**Adjusting biaxial strain in the (11-20) plane to reach a target mean nearest-neighbour distance in Ti8C5 (R-3m)**

The question is: what biaxial strain in the (11-20) plane brings the mean nearest-neighbour distance of Ti8C5 (R-3m) to 2.0987 Å, to within 0.0007 Å? The calculations use PBEsol in the unnamed code. The available settings are -1, -0.5, 0, +0.5 and +1 %. Values between them cannot be run.

At 0 %, the first run gives 2.0967 Å. The next run uses +1 % and gives 2.1002 Å. This choice follows from two facts: the value so far is too low, and stretching a crystal usually moves its atoms apart. A straight line through the last two runs reaches the target at about +0.57 %. The nearest available setting is +0.5 %, and it gives 2.0984 Å. The value is close enough to the target of 2.0987 Å, so no further run is needed.

The table below lists all runs described above, in the order in which they were made.

| strain (%) | mean nearest-neighbour distance (Å) |
|---|---|
| 0 | 2.0967 |
| 1 | 2.1002 |
| 0.5 | 2.0984 |